Pressure required for a target maximum zone-centre phonon frequency without LO shift of Ba2TiSnO6 (Fm-3m)

The pressure is sought at which Ba2TiSnO6 (Fm-3m) has a maximum zone-centre phonon frequency without LO shift of 769 cm⁻¹ within 3 cm⁻¹. Each run is a PBEsol calculation in VASP 6.6.1. The choice of setting is restricted to 0, 2, 4, 6 and 8 GPa.

Starting at 0 GPa gives 743 cm⁻¹. With the first run at an extreme setting giving too low a value, the search can continue on one side only. It continues with 2 GPa, which gives 756 cm⁻¹.

By a straight line through the last two results, the target lies at about 4.0 GPa. Run at the nearest setting, 4 GPa: 769 cm⁻¹. The target 769 cm⁻¹ is met within the tolerance, which ends the search after three runs.